## In-plane stress of Co11Pd3 (P3m1) as a function of biaxial strain in the (0001) plane

We asked at which biaxial strain in the (0001) plane the in-plane stress of Co11Pd3 (P3m1) reaches 8.952 GPa, to within 1.000 GPa, and answered this with MACE-MPA-0 calculations in MACE. The setting can take only the values -2.4, -1.2, +1.2 and +2.4 %, and no other values were available for the calculations.

We started at -2.4 %, which gives -11.658 GPa. At this point the value is too low. It is known that more stretching needs more tensile stress. Following this, we chose +1.2 %, which gives 4.539 GPa. Fitting a straight line to the last two points gives an estimate of about +2.2 %. The next run is at the nearest available setting, +2.4 %, and gives 8.296 GPa. The result falls within the tolerance, which completes the search after three runs.